Calculations with HSE06@PBE in GPAW 26.7.0 are used to find, among 13 films with (10-10) faces, one whose electron affinity equals 3.3 eV within 0.1 eV. One candidate is calculated at a time. The geometries used here were obtained from an earlier relaxation with PBEsol.

The band gap of each candidate is known from earlier calculations and is listed below.

| candidate | crystal structure | film | band gap (eV) |
|---|---|---|---|
| Al2GaInO6(10-10) | P-3m1 | 11.0 Å | 3.278 |
| Zn2CdSe3(10-10) | P6_3mc | 7.1 Å | 2.406 |
| SrCa2F6(10-10) | P-3m1 | 10.2 Å | 7.831 |
| CdSe(10-10) | – | 11 Å, Se at the surface | 1.935 |
| CdHgS2(10-10) | P6_3mc | 7.2 Å | 1.682 |
| AlN(10-10) | wurtzite | 8.1 Å | 3.822 |
| CsRbCl2(10-10) | P-3m1 | 4.0 Å | 5.691 |
| BN(10-10) | wurtzite | 11.0 Å | 5.304 |
| K2GeF6(10-10) | P-3m1 | 14.6 Å | 8.315 |
| AlGa4N5(10-10) | – | 14 Å, Al at the surface | 3.017 |
| MgO(10-10) | P6_3/mmc | 12.1 Å | 4.663 |
| CdS(10-10) | NiAs type | 9.9 Å | 1.423 |
| Li2HfF6(10-10) | P-31m | 8.6 Å | 9.687 |

In earlier results for films with (10-10) faces, the electron affinity was mostly smaller when the band gap was larger. This tendency is used to select among the candidates. BN(10-10) is taken first. Its electron affinity comes out as 2.0 eV. Since the result is below target, AlGa4N5(10-10) is chosen for its smaller band gap of 3.017 eV. It gives 3.3 eV. The result is close enough to 3.3 eV, so this is the crystal that was looked for. The search took two runs.